This section looks for the biaxial strain in the (10-10) plane at which the in-plane stress of Si7Sn5 (P3m1) comes to 1.72 GPa (to within 0.20 GPa). The calculations use PBE in VASP 6.6.1. Only the settings -1.6, -0.8, +0.8 and +1.6 % are available for calculation.

The first run, at +0.8 %, gives 0.69 GPa. As things stand the result is too low. We know that more stretching needs more tensile stress, and this points towards +1.6 %. That setting gives 1.60 GPa. That is close enough to the target to count, and the search ends here.